For Cu3Ir (Cmmm), we look for the pressure that brings the lattice parameter a to 2.663 Å, to within 0.002 Å, using PET-MAD-S 1.6 calculations in UPET 0.3.1. For this, the options are 0, 4, 8 and 12 GPa, with nothing outside that list.

The first run, at 0 GPa, gives 2.679 Å. 8 GPa comes next, because the value is too high and pressure usually shortens the lattice parameters. This run gives 2.656 Å. A linear estimate from the last two runs points to about 5.6 GPa. The closest setting we can use is 4 GPa, and it gives 2.667 Å. This one has no exact answer. 4 GPa and 8 GPa sit next to each other and their results enclose 2.663 Å, but both are outside the tolerance. 4 GPa gives the closest value, 2.667 Å. Drawing a straight line between the two results, the target would be reached at around 5.5 GPa.